This search covered 10 crystals of space group P3m1 and sought a volume per atom of 28.15 Å³, within 0.50 Å³. Each candidate was calculated individually with WC using SIESTA.

The previously known mean atomic mass of the candidates is tabulated below.

| candidate | mean atomic mass (u) |
|---|---|
| Al2GaP2N | 33.3 |
| Al2GaSb2N | 63.5 |
| Mg2ZnAs2 | 52.8 |
| Al2GaAs2N | 47.9 |
| NaLiS2 | 23.5 |
| ScCuS2 | 43.2 |
| Al2PN | 24.7 |
| ZnCdTeSe | 96.1 |
| ZnPbSeS | 95.9 |
| Hg2TeSe | 151.9 |

The selection relied on a trend observed earlier for crystals of space group P3m1: where the mean atomic mass was higher, the volume per atom was mostly larger as well. First, 17.14 Å³ was obtained for Al2GaP2N. This result was too low, so a crystal with a higher mean atomic mass was taken next: ZnCdTeSe, with 96.1 u, gave 28.56 Å³. This crystal was accordingly the one sought, and no further candidates were examined after two runs.